Finding the biaxial strain in the (0001) plane that gives Os (hcp) a chosen Fermi velocity

Which biaxial strain in the (0001) plane gives Os (hcp) a Fermi velocity of 7.819 ×10⁵ m/s, within 0.030 ×10⁵ m/s? Calculations with PBEsol, carried out in the unnamed plane-wave code, settle this. The accessible settings are limited to -1.6, -0.8, 0, +0.8 and +1.6 %.

The search begins at 0 %, which yields 8.015 ×10⁵ m/s. The result lies above the target. A single run gives no direction, so the next run is at -0.8 %. This yields 8.163 ×10⁵ m/s. Drawing a straight line through the two latest points places the target near +1.06 %. The run is made at +0.8 %, the nearest available setting, and gives 7.897 ×10⁵ m/s. A linear estimate from the last two results points to about +1.27 %. The closest setting that can be used is +1.6 %. It yields 7.806 ×10⁵ m/s. This meets the target of 7.819 ×10⁵ m/s within the tolerance. Four runs were needed in total.